Target: a band gap of 2.8 eV within 0.1 eV, among 12 crystals that contain aluminium. Each candidate was calculated individually with LDA using CP2K 2026.2. Prior to these calculations, the crystal structures were relaxed with r2SCAN.

The candidates and their known values of mean atomic mass are given in the table below.

```
candidate   structure  mean atomic mass (u)
Al4GaCo5       P4/mmm                  47.2
Al6As3P2N        P3m1                  38.6
GaAl3As4           Cc                  56.3
Al4GaB3Sb8         Cm                  74.0
Al4Ga3InN8         Cm                  34.0
AlPO4          P6_422                  20.3
Al3Ga2Sb5         R3m                  82.9
InAlN2          I-42d                  42.5
Sc2AlBiO6       P-6m2                  42.2
Na3AlP2          Ibam                  26.3
Ti2AlMoC2      P6_3mc                  40.4
Al2B3N5           R3m                  15.6
```

Among crystals that contain aluminium, a higher mean atomic mass has mostly gone with a smaller band gap in earlier results, and the selection was made accordingly.

First, Al4Ga3InN8 was calculated. The result is 2.1 eV.

Since the value falls short of the target, Na3AlP2 was taken next because of its lower mean atomic mass of 26.3 u. The result is 1.3 eV.

Against the rule of thumb, Na3AlP2 lies further from the target. Other factors than the mean atomic mass evidently matter. The search continues. To raise the result, a candidate with a lower mean atomic mass was selected: Al2B3N5, with 15.6 u. It gives 2.8 eV.

With this result within the tolerance, the search is complete. It required three runs.